We search 9 crystals that contain germanium for one whose band gap equals 1.24 eV within 0.05 eV. Each candidate in turn gets a calculation with LDA in CP2K. Before these calculations, the crystal structures were relaxed with r2SCAN.

Each candidate comes with a known mean atomic mass, as listed below:

```
candidate   structure  mean atomic mass (u)
GeSn2TeSe3         P1                 96.37
Si13Ge             Cm                 31.27
Si5GeN8           I-4                 23.22
CoNiSiGe         Pmm2                 54.59
ScAgGe          P-62m                 75.15
Si3Ge2           Imm2                 45.90
Si3Ge2C7           Cm                 26.13
ZnGeN2           R-3m                 41.51
Si2GeC5            Cm                 23.61
```

The choice follows a trend from earlier results for crystals that contain germanium: those with a higher mean atomic mass mostly have a smaller band gap. We begin with Si3Ge2C7 and obtain 0.00 eV. Since the value is too low, we choose Si5GeN8, with a lower mean atomic mass of 23.22 u. The calculation gives 3.62 eV. This is too high, so the next candidate has a higher mean atomic mass: Si2GeC5, with 23.61 u. It gives 1.26 eV. With this result, the search has found the crystal it needs.